For TiMo3N4 (P-6m2), the share of N replaced by C giving a formation energy of −0.5228 eV/atom, to within 0.0400 eV/atom, was sought through a series of calculations with PBEsol in the unnamed plane-wave code. At no setting other than 0, 25, 50, 75 and 100 % was a run possible.

The first run, at 0 %, gave −0.8815 eV/atom.

The value from the first run was too low, and that run had already used a setting at the limit of the range. This left settings on one side only. The run with 25 % gave −0.6498 eV/atom.

From the last two runs, a linear estimate placed the target at roughly 39 %. The nearest setting available was 50 %, which gave −0.5432 eV/atom.

The result lay within the tolerance around the target of −0.5228 eV/atom, so no further run was made.

The table below gives every run described above, in the order of execution.

```
share replaced (%)  formation energy (eV/atom)
0                                      −0.8815
25                                     −0.6498
50                                     −0.5432
```